Si13Ge3 (Pm): determination of the biaxial strain in the (001) plane required for a specified in-plane stress

The aim is to establish, by PET-OMat-S calculations in UPET 0.3.1, the biaxial strain in the (001) plane at which the in-plane stress of Si13Ge3 (Pm) equals 2.660 GPa to within 0.300 GPa. Only the settings -1.5, -0.75, +0.75 and +1.5 % are available for calculation.

At -0.75 % the result is -1.500 GPa.
With the current result too low, the search moves to +0.75 %, because more stretching needs more tensile stress. The new value is 1.456 GPa.
A straight line through the last two runs reaches the target at about +1.36 %. The nearest available setting is +1.5 %, which gives 2.805 GPa.
The search is complete after three runs: +1.5 %, with a value of 2.805 GPa.